The target was a mean nearest-neighbour distance of 2.464 Å, within 0.009 Å. The candidates were 12 crystals that contain platinum. I calculated one at a time, with PBEsol in GPAW. The mean atomic mass is already known for every candidate. Here it is:

| candidate | mean atomic mass (u) |
|---|---|
| Rb2PtF6 (Fm-3m) | 53.3 |
| AlPtMo6 (Pm-3) | 99.7 |
| Ni3PtSiPb (P3m1) | 101.1 |
| ZnNiAuPt (F-43m) | 129.0 |
| Pt2TeSeS2 (Pm) | 110.1 |
| NiPtMo (Imm2) | 116.6 |
| Sc2Pt3Si2 (Pbam) | 104.5 |
| Al3Pt2 (P-3m1) | 94.2 |
| Fe3Co2Pt (P4/mmm) | 80.1 |
| PtSi (CsCl type) | 111.6 |
| Al3CoPtRh (Immm) | 73.0 |
| HfTaZnPt (P4mm) | 155.0 |

The choice follows a trend seen for crystals that contain platinum: where the mean atomic mass is higher, the mean nearest-neighbour distance is mostly larger too.

I started with NiPtMo, which gave 2.620 Å. That is too high, so I picked a crystal with a lower mean atomic mass: Al3Pt2, at 94.2 u. It gave 2.516 Å. A straight line through the last two results puts the target at a mean atomic mass of about 83.0 u. Of those left, Fe3Co2Pt comes nearest, at 80.1 u. It gave 2.465 Å. That matches 2.464 Å within the tolerance. This is the one. It took three runs.